The aim was to find, among 12 crystals of four elements, a crystal whose formation energy equals −2.195 eV/atom to within 0.040 eV/atom. Each candidate was calculated in turn using PBEsol in VASP. Earlier calculations provide the mean nearest-neighbour distance of each candidate. These are collected in the following table.

| candidate | structure | mean nearest-neighbour distance (Å) |
|---|---|---|
| LiMn2AgO4 | Pmm2 | 1.994 |
| Li2AlFeO4 | Pmn2_1 | 1.836 |
| CdAuPdPt | P2/m | 2.819 |
| InCuAgPd3 | P3m1 | 2.656 |
| Lu6ZnInC2 | P4/mmm | 2.545 |
| KLiH2Se2 | P-4m2 | 2.012 |
| HfNiRuSi2 | I-4m2 | 2.422 |
| Mg4SbBr2N | I-4m2 | 2.449 |
| FeCoBi2O6 | P4mm | 1.971 |
| MgZn6HgS8 | P3m1 | 2.344 |
| SnPbH2O | Pmmn | 2.124 |
| Ti2NbMoN2 | Imm2 | 2.034 |

The selection relied on a trend seen in earlier results for crystals of four elements, in which a larger mean nearest-neighbour distance usually accompanies a higher formation energy. The search started with Mg4SbBr2N, yielding −0.737 eV/atom. With the result above the target, the search moved to FeCoBi2O6, whose mean nearest-neighbour distance is smaller at 1.971 Å, and obtained −1.175 eV/atom. The result lies above the target. The next candidate, Li2AlFeO4, has a smaller mean nearest-neighbour distance (1.836 Å) and gave −2.170 eV/atom. As the value lies within the tolerance, this is the crystal sought, found after three runs.